In this part I wanted to find out which of 12 films that contain silicon has a minimum direct gap of 0.85 eV, within 0.10 eV. I calculated the minimum direct gap for one candidate at a time with PBE in Quantum ESPRESSO. The table below lists the mean nearest-neighbour distance of each candidate, taken from earlier calculations.

| candidate | crystal structure | film | mean nearest-neighbour distance (Å) |
|---|---|---|---|
| SiGeN2O(100) | P2_1 | 4.8 Å | 1.6633 |
| Mg2TiSiO6(0001) | – | 9 Å, Si at the surface | 1.8019 |
| SnGeSiC(11-20) | P3m1 | 3.7 Å | 2.0034 |
| TiPtSi(110) | half-Heusler | 10.4 Å | 2.4919 |
| SnSiO4(100) | I-4 | 5.3 Å | 1.7096 |
| TiSiC2(10-10) | P6_3mc | 14.0 Å | 1.9100 |
| ZrSiO4(001) | I4_1/a | 13.3 Å | 1.7441 |
| Sc2TiSiO7(010) | Cm | 4.4 Å | 1.7820 |
| HfSiC2(11-20) | R3m | 8.3 Å | 1.9394 |
| Si4SO7(110) | – | 12 Å, S at the surface | 1.6504 |
| Mg6SiGe2(100) | Immm | 4.5 Å | 2.7010 |
| Si3C(11-20) | R3m | 3.4 Å | 1.9145 |

Among films that contain silicon, a larger mean nearest-neighbour distance mostly goes with a smaller minimum direct gap, according to earlier results. This helped me decide which candidate to try. My first calculation was for SnSiO4(100), with a result of 2.55 eV. Since the result was above the target, I moved to a larger mean nearest-neighbour distance and tried HfSiC2(11-20) (1.9394 Å), which gave 0.84 eV. This crystal is the one I was looking for, so the search ended there.